Using VASP at the PBE level, I search 13 crystals of space group P-6m2 for a density of 3.56 g/cm³, with a tolerance of 0.30 g/cm³, calculating one candidate at a time. For guidance, the table below gives the known mean atomic mass of each candidate.

```json
[
  {"candidate": "LiRuPb", "mean atomic mass (u)": 105.07},
  {"candidate": "Ru3B5", "mean atomic mass (u)": 44.66},
  {"candidate": "InO2", "mean atomic mass (u)": 48.94},
  {"candidate": "Al2BC3", "mean atomic mass (u)": 16.80},
  {"candidate": "SiGe5", "mean atomic mass (u)": 65.21},
  {"candidate": "Fe5Pt", "mean atomic mass (u)": 79.05},
  {"candidate": "B5As2", "mean atomic mass (u)": 29.13},
  {"candidate": "Ga2GeO2", "mean atomic mass (u)": 48.81},
  {"candidate": "AlCN", "mean atomic mass (u)": 17.67},
  {"candidate": "K2TaO3", "mean atomic mass (u)": 51.19},
  {"candidate": "HfIrB3", "mean atomic mass (u)": 80.63},
  {"candidate": "Al2H", "mean atomic mass (u)": 18.32},
  {"candidate": "LiYP", "mean atomic mass (u)": 42.27}
]
```

I guide the selection by a trend seen in earlier results for crystals of space group P-6m2: a higher mean atomic mass mostly comes with a higher density.

The first candidate is SiGe5, for which I obtain 5.81 g/cm³. With the result above the target, I move to Ru3B5, whose mean atomic mass of 44.66 u is lower. The calculation gives 7.96 g/cm³. With Ru3B5, the value moved away from the target. Evidently the mean atomic mass is not the only factor at play. With the result above the target, I move to AlCN, whose mean atomic mass of 17.67 u is lower. The calculation gives 3.31 g/cm³. I therefore take this crystal as the one I was looking for, since its result meets the target within the tolerance. In total I made three runs.